The task is to find, among 8 sheets that contain bismuth, a crystal with an ionisation energy of 7.572 eV to within 0.070 eV. Each candidate is calculated in turn with PBE0@PBE in GPAW 26.7.0. Before these calculations, the structures had been relaxed with PBE+D3(BJ).

The table below gives the band gap of each candidate, taken from earlier calculations.

```
candidate                  form  band gap (eV)
CdBiClO2           single layer           5.02
BiSbBr6                3 layers           3.84
Bi2TeSe2   parallel, Se over Bi           1.88
Bi3SbTe6           single layer           1.96
Bi2Te2S            single layer           2.14
Bi5SbTe9               2 layers           1.32
Bi4Se3S3               2 layers           1.60
Bi2Te2Se           single layer           1.96
```

For sheets that contain bismuth, earlier results indicate that the ionisation energy is mostly higher where the band gap is larger, and the search made use of this. We begin with Bi2TeSe2, which gives 6.140 eV. The result is below the target, so BiSbBr6, with a larger band gap of 3.84 eV, is calculated next and gives 7.542 eV. The search thus ends with this crystal as the one that was sought.